## Pressure as a handle on the maximum zone-centre phonon frequency without LO shift of BaSrHf2O6 (Imm2)

In this exercise, the pressure is varied until the maximum zone-centre phonon frequency without LO shift of BaSrHf2O6 (Imm2) lies within 5 cm⁻¹ of 871 cm⁻¹. The maximum zone-centre phonon frequency without LO shift is calculated with r2SCAN in the unnamed plane-wave code. Runs can only be set up at the following settings: 0, 5, 10 and 20 GPa.

A first calculation at 0 GPa yields 817 cm⁻¹.

Since the starting setting was an extreme one and its result came out too low, the search can only move in one direction. Trying 10 GPa gives 871 cm⁻¹. That is close enough to 871 cm⁻¹ to lie within the tolerance, so the search stops after two runs.